## Which strain along [11-20] under uniaxial stress gives W3MoSe2S6 (P3m1) the desired volume per atom

We seek the strain along [11-20] under uniaxial stress that brings the volume per atom of W3MoSe2S6 (P3m1) to 18.51 Å³. The tolerance is 0.03 Å³. Calculations use MACE-MPA-0+D3(BJ) in MACE. Calculations are available only at -1.5, 0, +1.5 and +3 %.

At +1.5 %, the result is 18.67 Å³. So far the value is too high. The next setting is −1.5 %, chosen because stretching a crystal usually gives it more volume. It gives 18.32 Å³. A straight line through the last two points meets the target near +0.1 %. We take 0 %, the nearest setting, which gives 18.50 Å³. This value is close enough to 18.51 Å³. The search is complete after three runs.